Using VASP with PBE, I looked for the biaxial strain in the (0001) plane at which the density of ScInO3 (R32) came to 5.40 g/cm³, allowing a deviation of 0.01 g/cm³. The set of settings open to calculation was -1, 0, +1 and +2 %, and nothing else.

Starting at 0 %, I got 5.46 g/cm³. Since stretching a crystal usually lowers its density and the current value was too high, the next run went to +2 %. That run gave 5.34 g/cm³.

Drawing a straight line through the last two results put the target at roughly +1.0 %, so I ran the closest available setting, +1 %. It gave 5.40 g/cm³. That was within the tolerance of the target, so the search stopped there.